At what biaxial strain in the (001) plane does Al2NiRu (P4/mmm) reach a mean nearest-neighbour distance of 2.5260 Å, within 0.0040 Å? I addressed this with a series of PBE calculations in SIESTA. Calculations can be carried out only at the following settings: -3, -1.5, 0, +1.5 and +3 %.

The first run, at 0 %, gave 2.5619 Å. It is known that stretching a crystal usually moves its atoms apart. As my value so far was too high, I moved to -1.5 %, where the calculation gave 2.5432 Å. The last two runs, joined by a straight line, point to about -2.9 %. At -3 %, the closest available setting, I obtained 2.5269 Å. This meets the target: at -3 % the value is 2.5269 Å, reached after three runs.